**Searching crystals that contain phosphorus for a wanted Debye temperature**

The task was to find a crystal with a Debye temperature of 549.8 K, within 10.0 K, among 12 crystals that contain phosphorus. Calculations used GFN1-xTB in tblite, one crystal after another. Each candidate had a volume per atom from previous calculations. These values are listed below.

```
candidate	structure	volume per atom (Å³)
Al2In3P5	R3m	24.4
Al3Ga2InP6	Cm	22.4
InB3P4	I-42m	15.2
AlIn5P6	P3m1	25.6
Al5AsP4	I-4m2	21.5
In4As3P	R3m	27.7
Al4AsP3	I-42m	21.4
AlB5As2P4	P3m1	13.9
Al4SbAsP2	R3m	22.2
Al3Ga2InAs3P3	P1	22.7
AlIn2P3	I-4m2	24.6
Al2Ga4As5P	P1	22.9
```

The choice followed earlier results for crystals that contain phosphorus. In these, the Debye temperature was mostly lower where the volume per atom was larger.

The search began with Al4AsP3, which gave 438.3 K. The value fell short, so we moved to a smaller volume per atom. InB3P4, at 15.2 Å³, gave 549.9 K. That result lay within the tolerance. This was the crystal looked for, found after two runs.